Finding the biaxial strain in the (0001) plane at which BaTiTe3 (P6_3/mmc) reaches a target volume per atom

For BaTiTe3 (P6_3/mmc), which biaxial strain in the (0001) plane brings the volume per atom to 31.125 Å³? We accept a result within 0.090 Å³. Calculations are done with PET-MAD-S 1.6, using UPET 0.3.1. The setting is limited to a fixed set. It can take -2, -1, 0, +1 and +2 %, and nothing in between.

First run: 0 %. Result: 31.984 Å³.
So far the value is too high. Physics helps here: stretching a crystal usually gives it more volume. The next run therefore uses -2 % and gives 31.079 Å³.
The result lies within the tolerance, so the search is over.